**A target band gap sought within crystals of three elements**

From a set of 8 crystals of three elements, a crystal with a band gap of 1.6 eV (tolerance 0.1 eV) is sought. The calculations are carried out with AM05 in SIESTA, for one candidate at a time. The calculations start from structures that had already been relaxed at the PBE level.

The mean atomic mass of each candidate is already known and is listed below.

```
candidate  structure  mean atomic mass (u)
Cd4SeS3         P3m1                 78.10
SiGe3O8         Cmmm                 31.16
HfW3O8            P1                 71.50
Rb2Sn2O3        R-3m                 65.19
AlGa5P6           Cm                 46.79
AlPd3Pb2        R-3m                126.77
Al4AsP3        P-43m                 34.47
BaCaAl8         C2/m                 39.33
```

Among crystals of three elements, earlier results indicate that a higher mean atomic mass mostly goes with a smaller band gap. The choice of candidates follows this trend.

Cd4SeS3 is taken as the starting candidate, and its band gap is found to be 0.9 eV.

Too low. The search turns to AlGa5P6, whose mean atomic mass of 46.79 u is lower, and finds 1.6 eV.

This is close enough to the target of 1.6 eV, and the search concludes with this crystal after two runs.